### The biaxial strain in the (001) plane that gives CoSi2 (fluorite) a chosen volume per atom

This entry finds the biaxial strain in the (001) plane at which the volume per atom of CoSi2 (fluorite) reaches 12.56 Å³, within 0.01 Å³. Calculations with PBEsol in Quantum ESPRESSO 7.5 supply each value. Runs are possible at -1.5, -0.75, 0, +0.75 and +1.5 % only.

The initial setting is 0 %, and the result is 12.50 Å³. The value so far is too low. Since stretching a crystal usually gives it more volume, the search moves to +1.5 %, which gives 12.64 Å³. The last two runs, joined by a straight line, point to about +0.64 %. The search takes +0.75 %, the nearest available, and obtains 12.56 Å³. With this result inside the tolerance, the search concludes after three runs.